Calculations with PBE+D3, run in CP2K, are used to locate the pressure at which the lattice parameter a of GaIn2SeS3 (P3m1) comes to 3.8456 Å, with a tolerance of 0.0080 Å. Calculations are available at 0, 1.5, 3, 4.5 and 6 GPa and at no other settings.

Starting at 0 GPa gives a value of 3.9796 Å.

With the current result too high, the next step follows from the fact that pressure usually shortens the lattice parameters. That step is 1.5 GPa, and its value is 3.9369 Å.

The linear estimate from the last two runs is about 4.7 GPa, and the nearest available setting, 4.5 GPa, yields 3.8482 Å.

Since this falls within the tolerance, the search is complete.

The complete sequence of runs, as carried out, is summarised in the following table.

| pressure (GPa) | a (Å) |
|---|---|
| 0 | 3.9796 |
| 1.5 | 3.9369 |
| 4.5 | 3.8482 |